This search looks for the strain along [010] under uniaxial stress that brings the volume per atom of SO2 (Aea2) to 18.929 Å³, to within 0.020 Å³, using HSE06+D3 calculations in VASP 6.6.1. The set of permitted settings is limited to -2, -1, 0, +1 and +2 %.

The search starts at +1 %, where the result is 19.073 Å³. The current value is too high. Since stretching a crystal usually gives it more volume, the next run uses 0 %, which gives 18.989 Å³. Drawing a straight line through the last two results puts the target near −0.7 %. The next run uses −1 % and gives 18.916 Å³. This value is close enough to the target, and the search stops here.